Calculations with VASP at the r2SCAN+rVV10 level are applied to 12 crystals of space group Cc, one at a time, to find a crystal whose band gap is 1.76 eV within 0.09 eV. Structural relaxation preceded the calculations and was performed with PBEsol.

Listed below is the known mean atomic mass of each candidate crystal.

\begin{tabular}{lr}
\hline
candidate & mean atomic mass (u) \\
\hline
AlGa2P3 & 43.2 \\
Cu2SnS3 & 57.0 \\
ScInO3 & 41.6 \\
Al3AsP2 & 36.3 \\
Cd3TeSeS & 96.0 \\
Cd4SiS6 & 60.9 \\
Cd4GeS6 & 65.0 \\
YAlGaN3 & 37.9 \\
GaAgSeS & 72.2 \\
Ag2GeS3 & 64.1 \\
TiSiN2O & 24.0 \\
Ga3InAs4 & 78.0 \\
\hline
\end{tabular}

Since earlier results for crystals of space group Cc show that those with a higher mean atomic mass mostly have a smaller band gap, the mean atomic mass of each candidate offered a guide to where its band gap would lie. Calculated first, Cu2SnS3 has a band gap of 0.00 eV. As the result falls short of the target, the search turns to a crystal with a lower mean atomic mass, namely TiSiN2O (24.0 u), and obtains 2.83 eV. A straight line through the last two points indicates a mean atomic mass of about 36.5 u, and Al3AsP2, whose mean atomic mass of 36.3 u is the nearest among the rest, returns 1.79 eV. This value matches the target of 1.76 eV within the tolerance, so this crystal is the one sought.